Tuning the lattice parameter c of BaTaO3 (cubic perovskite) by share of Ba replaced by Ca

The question is at which share of Ba replaced by Ca the lattice parameter c of BaTaO3 (cubic perovskite) reaches 6.97 Å, within 0.01 Å. Calculations with SevenNet-l3i5 in SevenNet answer it. The permitted settings are 0, 33.3, 66.7 and 100 %. Runs at other settings are not possible.

At 0 % the result is 7.15 Å. The opening run used the extreme setting at one end. Its value lay above the target. The remaining candidates all lie on one side of it. Of these, 66.7 % comes next. It yields 7.03 Å. The last step went the right way but not far enough. The next run is further on, at 100 %. It gives 6.97 Å. This meets the target. The answer is 100 %, with a value of 6.97 Å. The search took three runs.